### Lattice parameter a of NiSi2 (fluorite) as a function of pressure

The aim was to find the pressure for which the lattice parameter a of NiSi2 (fluorite) equals 5.354 Å within 0.008 Å. All runs used PBE in CP2K. Calculations are available only at the following settings: 0, 4, 8, 12 and 16 GPa.

The first run, at 0 GPa, gives 5.441 Å. It is known that pressure usually shortens the lattice parameters. As the value so far was too high, the search moved to 4 GPa, where the result was 5.394 Å. A linear estimate from the last two results places the target near 7.4 GPa. At the closest available setting, 8 GPa, we obtain 5.351 Å. This lies within the tolerance of the target value, and the search therefore stops here.

The complete set of runs is given in the following table, ordered as they were performed.

```
pressure (GPa)  a (Å)
0               5.441
4               5.394
8               5.351
```